Targeting a given minimum direct gap within crystals of space group C2/c

To find a crystal with a minimum direct gap of 7.226 eV within 0.200 eV among 10 crystals of space group C2/c, candidates are calculated one after another with PBE0@PBE in GPAW. Structural relaxation preceded these calculations and used PBE.

The mean atomic mass of each candidate is already known and listed below.

| candidate | mean atomic mass (u) |
|---|---|
| AgAsO3 | 46.16 |
| Rb3GaP2 | 64.68 |
| Cs3GaP2 | 88.40 |
| Li5HfP3 | 34.01 |
| SiSn | 73.40 |
| GeO2 | 34.88 |
| MgSiO3 | 20.08 |
| K3GaP2 | 41.49 |
| CaMgSi2O6 | 21.65 |
| LiNbO3 | 29.57 |

Earlier results for crystals of space group C2/c show that those with a higher mean atomic mass mostly have a smaller minimum direct gap, and this guides the choice of candidates.

For K3GaP2, the first candidate, the result is 2.774 eV. The value is too low, which points to a lower mean atomic mass. The next candidate, MgSiO3 at 20.08 u, gives 7.280 eV. This is the crystal that matches 7.226 eV, found after two runs.